### Finding the thickness of a film with (110) faces that gives HfRu (CsCl type) a wanted work function

Calculations with PBEsol in Quantum ESPRESSO 7.5 are used to determine the thickness of a film with (110) faces at which the work function of HfRu (CsCl type) comes to 4.516 eV, within a tolerance of 0.005 eV. The calculations, however, can only be carried out at 6.8, 9.1, 11.4 and 13.6 Å, and at no other settings.

The first run, at 9.1 Å, gives 4.502 eV.

The result is too low, but a single run leaves the direction open. A second calculation at 6.8 Å gives 4.515 eV. Since this is within the tolerance, no further runs are needed, and the search ends after two runs.